Calculations with PET-MAD-S 1.6 in UPET were used to find the pressure giving Ni2SeS (P-6m2) a maximum zone-centre phonon frequency without LO shift of 253.1 cm⁻¹, within 0.7 cm⁻¹. Only the settings 0, 1.5, 3 and 4.5 GPa were available for the runs.

A first run at 0 GPa gave 248.6 cm⁻¹. With the first run already at the end of the available settings and its result too low, only one side was left to search. The run at 3 GPa followed and gave 257.3 cm⁻¹. The last two runs, joined by a straight line, met the target near 1.6 GPa. The next run used 1.5 GPa, as near as was available, and gave 253.1 cm⁻¹. This was within the tolerance, and the search ended after three runs.